### Selecting from crystals of space group Cmmm by formation energy

Of 13 crystals of space group Cmmm, one was sought with a formation energy of −1.4954 eV/atom, within 0.0800 eV/atom. The formation energy was calculated candidate by candidate, using MACE-MPA-0 in MACE 0.3.16.

Earlier calculations had given the mean nearest-neighbour distance for every candidate. These values are listed below.

<table>
<tr><th>candidate</th><th>mean nearest-neighbour distance (Å)</th></tr>
<tr><td>ZrTiS4</td><td>2.4453</td></tr>
<tr><td>MgCdSn2Se4</td><td>2.8804</td></tr>
<tr><td>MoSnS4</td><td>2.4324</td></tr>
<tr><td>SiGe2SnO8</td><td>1.8741</td></tr>
<tr><td>NbRu3O8</td><td>1.9892</td></tr>
<tr><td>ZrHf2SiO8</td><td>1.9420</td></tr>
<tr><td>Mn3CoIr2Ge6</td><td>2.4845</td></tr>
<tr><td>In3Ni2Cu</td><td>2.6450</td></tr>
<tr><td>BaPt3O6</td><td>2.0857</td></tr>
<tr><td>Al5CoNi4</td><td>2.4859</td></tr>
<tr><td>FeNi3</td><td>2.5007</td></tr>
<tr><td>Fe5NiPt2</td><td>2.6155</td></tr>
<tr><td>Co2IrRuSi8</td><td>2.3529</td></tr>
</table>

The next candidate was chosen using earlier results for crystals of space group Cmmm, in which a larger mean nearest-neighbour distance mostly came with a higher formation energy.

1. The first crystal calculated was FeNi3, with a result of −0.0298 eV/atom.
2. Above target, so the search went to NbRu3O8, whose mean nearest-neighbour distance of 1.9892 Å is smaller. Result: −1.5355 eV/atom.

Its result lay within the tolerance, so this was the crystal looked for. The search ended after two runs.